Crystals of space group Pm that contain germanium screened by mean nearest-neighbour distance

Task: among 12 crystals of space group Pm that contain germanium, find one with a mean nearest-neighbour distance of 2.431 Å (tolerance 0.030 Å). Method: r2SCAN, in VASP, one candidate per run. The mean atomic mass of each candidate is already known:

```
candidate    mean atomic mass (u)
K2GeSnBr6                   74.90
SiGe                        50.36
Pd2Pt6Si7Ge                103.28
Ni8Si7Ge                    46.17
Ni2Mo2SiGe3                 69.41
K2GeSnCl6                   48.22
MgZnGe2O4                   37.37
K2GeSnI6                   103.09
CoPd3Si2Ge2                 72.45
ZrRu3Si2Ge2                 74.48
Si3Ge2PbN8                  39.20
Si5Ge7                      54.07
```

For crystals of space group Pm that contain germanium, earlier results indicate that mean atomic mass and mean nearest-neighbour distance mostly rise together: a higher mean atomic mass usually means a larger mean nearest-neighbour distance. The next candidate is picked on this basis. The first candidate is K2GeSnBr6. Its mean nearest-neighbour distance: 2.746 Å. Since the last result is too high, the next candidate has a lower mean atomic mass: Si5Ge7, at 54.07 u, giving 2.390 Å. The result falls short of the target. Next: Ni2Mo2SiGe3, whose mean atomic mass is higher (69.41 u). Result: 2.402 Å. The result matches the target 2.431 Å, so this is the crystal looked for. The search stops after three runs.